This entry determines, by calculations with PBEsol in VASP, the strain along [11-20] under uniaxial stress that brings the transverse strain of LaMgTl (P-62m) to 0.202 % within 0.040 %. The settings open to calculation are restricted to -1.6, -0.8, +0.8 and +1.6 %.

The initial run is made at +1.6 % and gives −0.407 %.

The last value was too low, and a crystal that is stretched in one direction usually shrinks across it. Accordingly, −0.8 % is tried next and yields 0.212 %. This falls within the tolerance of the target, so the search ends.